Band gap of In2O3 (R-3c) as a function of share of In replaced by Ga

We seek the share of In replaced by Ga that brings the band gap of In2O3 (R-3c) to 1.05 eV, within 0.08 eV, using PBEsol calculations in ABINIT. Runs can be made only at 0, 25, 50, 75 and 100 %.

Starting at 50 %: 1.71 eV. Since the value is too high and one run cannot show the direction, the next run is at 75 %. It gives 2.15 eV. Away from the target, so the direction is reversed. Run at 25 %: 1.34 eV. Estimate (straight line, last two runs): 7 %. Available setting closest to it: 0 %, with 1.10 eV. The result lies within the tolerance around the target 1.05 eV. The search stops after four runs.